The entropy at 298 K of crystals of space group I4/mmm that contain silicon and the search for a match

Which of 10 crystals of space group I4/mmm that contain silicon has an entropy at 298 K of 30.82 J/(K·mol of atoms), within 0.20 J/(K·mol of atoms)? We calculate the entropy at 298 K for one candidate at a time, with PBEsol in VASP 6.6.1. Past calculations have worked out the volume per atom for each of these crystals. The table below collects them.

| candidate | volume per atom (Å³) |
|---|---|
| SrCo2Si2 | 15.928 |
| LaIr2Si2 | 17.242 |
| LaCo2Si2 | 15.566 |
| LuCu2Si2 | 14.820 |
| LuRu2Si2 | 15.907 |
| ZrPd2Si2 | 15.556 |
| Ni2Si | 12.090 |
| BaMg2Si2 | 23.217 |
| LaRh2Si2 | 17.128 |
| SrCu2Si2 | 16.878 |

Among crystals of space group I4/mmm that contain silicon, a larger volume per atom mostly goes with a higher entropy at 298 K, according to earlier results. The search uses this to pick the next candidate.

First up is LuCu2Si2, with an entropy at 298 K of 29.39 J/(K·mol of atoms). That is too low. So the next crystal should have a larger volume per atom. We pick LaRh2Si2, with 17.128 Å³. It gives 28.55 J/(K·mol of atoms). The result for LaRh2Si2 moved away from the target, against the rule of thumb. So the volume per atom is not all that counts. The search goes on. To bring the value up, we need a larger volume per atom. LaIr2Si2 has 17.242 Å³ and gives 29.75 J/(K·mol of atoms). Too low. BaMg2Si2 has a larger volume per atom, namely 23.217 Å³, so it comes next. It gives 30.70 J/(K·mol of atoms). This crystal is the one that was sought, and the search stops.